The mean nearest-neighbour distance of crystals of space group P4_2/mmc: locating a match

We search among 12 crystals of space group P4_2/mmc for one with a mean nearest-neighbour distance of 2.6931 Å within 0.0300 Å, computing one candidate after the other with PBEsol in Quantum ESPRESSO 7.5.

The candidates and their known mean atomic masses:

```
candidate   mean atomic mass (u)
CuO                           40
NiO                           37
FeO                           36
TiH                           24
NaAgO                         49
BaSrScTaO6                    55
MnPtSb                       124
CsRbSCl6                      51
AgO                           62
NiS                           45
MnPtSn                       123
MnNi2Sb                       74
```

Among crystals of space group P4_2/mmc, a higher mean atomic mass mostly goes with a larger mean nearest-neighbour distance, according to earlier results. This guides our choice of candidates.

A first calculation for FeO yields 1.8851 Å. That is too low, so we take a crystal with a higher mean atomic mass: MnPtSb, with 124 u. It gives 2.6915 Å. This meets the target 2.6931 Å, so this crystal is the one we look for. The search ends after two runs.